## Tuning the mean nearest-neighbour distance of ZnGa2S4 (I-42m) through the thickness of a film with (101) faces

For ZnGa2S4 (I-42m), the goal is a mean nearest-neighbour distance of 2.28 Å, with a tolerance of 0.01 Å. The setting to vary is the thickness of a film with (101) faces, and each run is a PBEsol calculation in GPAW. The available runs cover 4.7, 9.3, 14 and 18.6 Å and nothing in between.

We start at 14 Å and obtain 2.26 Å.
The value is below the target. One point gives no direction, so we try 9.3 Å next and get 2.24 Å.
The last change was in the wrong direction. A run at 18.6 Å, on the other side, yields 2.28 Å.
With the target reached within the tolerance, no further runs are needed. In total the search took three runs.